**A search of point defects in crystals that contain tin by substitution energy**

Among 10 point defects in crystals that contain tin, I searched for one with a substitution energy of 4.678 eV, within 0.200 eV. The calculations used MACE-MPA-0 in MACE, one candidate per run. Each candidate's change in volume per atom is known from earlier calculations, as follows:

```
candidate   crystal structure                      defect  change in volume (%)
Nb2SnC               P6_3/mmc   P-doped, cell of 32 atoms                 1.696
Ba2ZrSnO6              P4/mmm  Nb-doped, cell of 40 atoms                -0.718
Si2Ge3Sn                   Cm  Ga-doped, cell of 24 atoms                -1.905
Ba3SnO                  Pm-3m   N-doped, cell of 40 atoms                 0.593
Si9Sn                     R3m  Al-doped, cell of 40 atoms                -1.223
Si5SnC6                    Cm  Ge-doped, cell of 36 atoms                 0.843
MgCdSiSnO6                 R3  Sb-doped, cell of 40 atoms                 4.031
Sn2SeS3                  Imm2   P-doped, cell of 24 atoms                 0.930
Si4SnC5                    Cm   N-doped, cell of 30 atoms                -0.585
Si5Ge6Sn                   C2  Ga-doped, cell of 48 atoms                -0.794
```

Among point defects in crystals that contain tin, a larger change in volume per atom mostly goes with a higher substitution energy. That is what earlier results show. It guided my choice here.

1. The first candidate is Nb-doped Ba2ZrSnO6. Its substitution energy comes out as 1.406 eV.
2. This falls short. P-doped Nb2SnC has a larger change in volume per atom, 1.696 %, so I tried it next. It gives 0.326 eV.
3. The rule of thumb doesn't hold for P-doped Nb2SnC. Its result moved away from the target, so change in volume per atom is not the whole story. Since the result is too low, Sb-doped MgCdSiSnO6 is chosen next for its larger change in volume per atom of 4.031 %. It yields 4.659 eV.

This is the one. The search among the crystals stops here.